**Finding the biaxial strain in the (010) plane at which Sr4IrRuO8 (C2/m) reaches a target mean nearest-neighbour distance**

This search varies the biaxial strain in the (010) plane for Sr4IrRuO8 (C2/m) until its mean nearest-neighbour distance comes within 0.002 Å of 2.073 Å. Each run uses PBEsol in VASP 6.6.1. Runs are possible only at -3, -2, -1 and 0 %.

A run at 0 % opens the search with 2.104 Å. The value so far is too high. Since stretching a crystal usually moves its atoms apart, the next run uses -1 %. It gives 2.089 Å. The linear estimate from the last two runs is about -2.1 %. We run at -2 %, the closest available setting, and get 2.074 Å. This lies within the tolerance, so the search ends after three runs.